For Bi2S3 (single layer), a mean nearest-neighbour distance of 2.7435 Å is wanted, with a tolerance of 0.0007 Å. The strain along a shortest lattice vector under uniaxial stress is changed from run to run, and the mean nearest-neighbour distance is calculated each time with LDA in CP2K. Calculations can be run only at the following settings: 0, +1.5, +3 and +6 %.

The search is started at 0 %, where 2.7572 Å is obtained.

The search was started at an extreme setting, and the result came out too high. Only one direction is left open. With +3 %, the next run yields 2.7503 Å.

If a straight line is drawn through the last two results, the target is reached at about +6.0 %. The run is made at the nearest available setting, +6 %, and gives 2.7431 Å.

The difference from the target, 2.7435 Å, is now within the tolerance, so the search can be ended.